The aim was to find, among 8 films that contain mercury, a crystal whose electron affinity is 5.0 eV to within 0.1 eV. Each candidate was calculated separately using r2SCAN+rVV10 in VASP. The geometries used here come from an earlier relaxation with r2SCAN.

For each candidate, the band gap from earlier calculations is as follows.

| candidate | crystal structure | film | band gap (eV) |
|---|---|---|---|
| Hg2TeSe(11-20) | R3m | 9.1 Å | 0.869 |
| MgHg2Te3(100) | I-4m2 | 9.2 Å | 1.277 |
| MgBeHgS3(11-20) | P3m1 | 3.9 Å | 2.839 |
| HgS(110) | zinc blende | 16.7 Å | 0.491 |
| ZnHg2Te3(010) | Imm2 | 13.8 Å | 0.887 |
| Cd2HgTe2S(010) | Imm2 | 6.7 Å | 1.020 |
| HgSe(110) | zinc blende | 13.0 Å | 0.498 |
| KHgS(001) | C2/m | 14.2 Å | 1.324 |

Among films that contain mercury, a larger band gap has generally gone together with a smaller electron affinity in earlier results. The selection here is guided accordingly.

1. The first candidate is MgHg2Te3(100), with a calculated electron affinity of 4.2 eV.
2. Since the result is below the target, I chose a crystal with a smaller band gap, namely Hg2TeSe(11-20) (0.869 eV), which gave 4.5 eV.
3. That is too low, so the next candidate should have a smaller band gap: HgSe(110), at 0.498 eV. It gave 5.0 eV.

The result agrees with 5.0 eV, which identifies this crystal as the one sought.